Selecting from crystals that contain germanium by density

This search aimed to find, among 15 crystals that contain germanium, one whose density came within 0.3 g/cm³ of 2.6 g/cm³. Each candidate was calculated in turn with PET-OMAD-S using UPET 0.3.1. The mean atomic mass of each candidate was already known and is listed in the following table.

| candidate | structure | mean atomic mass (u) |
|---|---|---|
| SiGe15 | P3m1 | 70 |
| HfTaV2Ge2 | P4mm | 101 |
| Sc3GaGe | Pm-3m | 55 |
| AlInGe4N2 | P-6m2 | 58 |
| GeSn4C3 | P-4m2 | 73 |
| TiTaSiGe | Cm | 82 |
| HfSiGeN4 | Cm | 48 |
| NbSi7Ge4C4 | P3m1 | 39 |
| Pd2Pt2Si3Ge | Pm | 95 |
| GeSb | rock salt | 97 |
| Si3GeO8 | P3 | 24 |
| MgZn3Ge4Te12 | Pm | 102 |
| Si3Ge2PbC2 | Cmm2 | 58 |
| Mg2TiGeSe6 | R3 | 64 |
| ScTaGe2Pb2 | C2 | 131 |

Previous results for crystals that contain germanium indicated that the mean atomic mass and the density mostly rose together, with a higher mean atomic mass usually meaning a higher density. This informed the selection.

1. First, HfTaV2Ge2 was calculated, with a result of 10.9 g/cm³.
2. The value exceeded the target, and Si3GeO8, whose mean atomic mass of 24 u was lower, was calculated next. It gave 2.4 g/cm³.

It was thus the crystal the search had aimed at, and no further candidates were examined.